**Determination of the biaxial strain in the (0001) plane at which ScGa2InO6 (R3) attains a specified minimum direct gap**

The aim is to find the biaxial strain in the (0001) plane at which ScGa2InO6 (R3) has a minimum direct gap of 3.38 eV, to within 0.01 eV. Calculations were performed with r2SCAN using VASP. The geometries used here were obtained from an earlier relaxation with PBE. Calculations are available only at the following settings: -1.5, -0.75, 0, +0.75 and +1.5 %.

The run at −1.5 %, the first of the series, gives 3.42 eV. The search began at the end of the range of settings. That result exceeded the target, which leaves settings in only one direction. Accordingly, 0 % followed, with a result of 3.29 eV. From the last two points, a linear estimate puts the target at roughly −1.04 %. The nearest setting is −0.75 %, where the result is 3.36 eV. The closest result, 3.36 eV, was obtained with −0.75 %, but it is not within the tolerance. Neither is the result of the neighbouring setting. The two settings, −1.5 % and −0.75 %, give values on either side of 3.38 eV, and a linear estimate places the target at approximately −1.00 %.